The aim is to find which of 11 crystals that contain tungsten has a volume per atom of 15.73 Å³, within 0.10 Å³. The volume per atom is calculated for one candidate at a time with EAM in LAMMPS. Each candidate's mean atomic mass is known in advance and is given in the following table.

| candidate | mean atomic mass (u) |
|---|---|
| Ta4Co2WMo (P4/mmm) | 140.18 |
| TaCo6W (P4/mmm) | 89.80 |
| W2Mo (C2/m) | 154.54 |
| TiNiCuW (F-43m) | 88.49 |
| TiW (Cmme) | 115.85 |
| Ta5W4Mo (P4/mmm) | 173.61 |
| WMo3 (P2/m) | 117.92 |
| AgW4 (I4/m) | 168.65 |
| W3Mo2 (I4/mmm) | 148.68 |
| TaW4Mo3 (Pm) | 150.52 |
| PtW3 (Pm-3n) | 186.65 |

Among crystals that contain tungsten, a higher mean atomic mass has mostly come with a larger volume per atom in earlier results. The search used this to decide which candidate to try. Starting with Ta4Co2WMo, the calculated volume per atom is 15.90 Å³. Because this is too high, we move to a lower mean atomic mass and calculate WMo3, whose mean atomic mass is 117.92 u. This gives 15.75 Å³. This crystal is therefore the one the search was looking for.